**Control of mean nearest-neighbour distance in Si3Ge5 (Cm) by biaxial strain in the (001) plane**

We seek the biaxial strain in the (001) plane for which the calculated mean nearest-neighbour distance of Si3Ge5 (Cm) equals 2.4142 Å within 0.0007 Å. All runs use r2SCAN in GPAW. The setting can take only the values 0, +0.5, +1 and +1.5 %, and each run uses one of these.

We begin at 0 %, which yields 2.4035 Å. Result so far: too low. Physical basis for the next step: stretching a crystal usually moves its atoms apart. Next setting: +1 %, giving 2.4137 Å. Since this value is within the tolerance, no further run is needed. In total, the search took two runs.